The target is a minimum direct gap of 2.103 eV for Cs6Cl4O (R-3c), within 0.007 eV. The setting to vary is biaxial strain in the (0001) plane. Each run uses PW91 in VASP 6.6.1. These calculations used fixed structures. They had been relaxed earlier with PBE. The settings at which a calculation may be performed are restricted to -2, -1, 0, +1 and +2 %.

A first calculation at 0 % gives 2.084 eV.

Too low so far. One point cannot show the trend. The next run is at +2 %, and it gives 2.014 eV.

The last two runs give a straight line. That line hits the target at roughly -0.5 %. So the next run is at -1 %. It yields 2.120 eV.

Here the search stops without success. The results for -1 % and 0 % lie on either side of 2.103 eV. No setting sits between these two. Neither result falls within the tolerance. Of the two, -1 % is closer, giving 2.120 eV. A linear estimate places the target near -0.5 %.

The next table gathers the runs. Each row is one run, in the order it was made.

```json
[
  {"strain (%)": 0, "minimum direct gap (eV)": 2.084},
  {"strain (%)": 2, "minimum direct gap (eV)": 2.014},
  {"strain (%)": -1, "minimum direct gap (eV)": 2.120}
]
```